**Target volume per atom among crystals of space group Pmma that contain tin**

We screen 14 crystals of space group Pmma that contain tin for a volume per atom of 23.4 Å³, within 0.4 Å³, calculating one candidate after another with r2SCAN in VASP. For all candidates, the mean atomic mass is known beforehand:

\begin{tabular}{lr}
\hline
candidate & mean atomic mass (u) \\
\hline
Ag3AuSn4 & 124.43 \\
GeSn & 95.67 \\
SiSn & 73.40 \\
SnPbTe2 & 145.28 \\
CdHgSn2Se2 & 118.06 \\
SnSb & 120.23 \\
SrCaSn2O6 & 46.11 \\
SnSiO4 & 35.13 \\
Ni3AuSn4 & 105.99 \\
HfSnO4 & 60.20 \\
SnC & 65.36 \\
HfSnS4 & 70.91 \\
Si3Sn & 50.74 \\
Cu3AuSn4 & 107.81 \\
\hline
\end{tabular}

The choice is guided by earlier results for crystals of space group Pmma that contain tin: where the mean atomic mass is higher, the volume per atom is mostly larger as well.

1. The volume per atom of SiSn, the first candidate, comes out as 27.0 Å³.
2. Since the value exceeds the target, Si3Sn follows, with a lower mean atomic mass (50.74 u) and a result of 23.1 Å³.

The result is within tolerance, and the search ends with this crystal after two runs.